# Setting the minimum direct gap of MgGeN2 (Pna2_1) by biaxial strain in the (001) plane

This memo records a search for the biaxial strain in the (001) plane at which MgGeN2 (Pna2_1) has a minimum direct gap of 4.509 eV, within 0.006 eV, using HSE06@PBE in GPAW 26.7.0. The geometries used here come from an earlier relaxation with LDA. Only the settings -3, -2, -1 and 0 % can be run.

Starting at -3 %, the calculation gives 4.525 eV. Result of the first run, made at an extreme setting: too high. This leaves settings on one side only. -1 % is run next and gives 4.448 eV. Between -3 % and -1 % the result crosses the target. The run at -2 % gives 4.495 eV. The results for the adjacent settings -3 % and -2 % enclose 4.509 eV, yet each lies outside the tolerance. The closest result belongs to -2 % and amounts to 4.495 eV. Joining the two results by a straight line gives an estimate of about -2.5 % for the target.